Determination of the share of Br replaced by I at which BeBr2 (Ibam) attains a prescribed volume per atom

At which share of Br replaced by I does the volume per atom of BeBr2 (Ibam) come to 28.870 Å³, within 0.400 Å³? Calculations with r2SCAN+D3(BJ), carried out in the unnamed code, are used to answer this. Runs are possible at 0, 25, 50, 75 and 100 %, and at no intermediate or other setting.

At 0 %, the first calculation yields 26.485 Å³. The first run, at the extreme setting, gave a value that was too low, which leaves only one direction open. The run at 25 % comes next and yields 28.966 Å³. The result agrees with the target of 28.870 Å³ within the tolerance, so the search is complete after two runs. If interpolated between the runs, the setting for exactly 28.870 Å³ is about 24.0 %.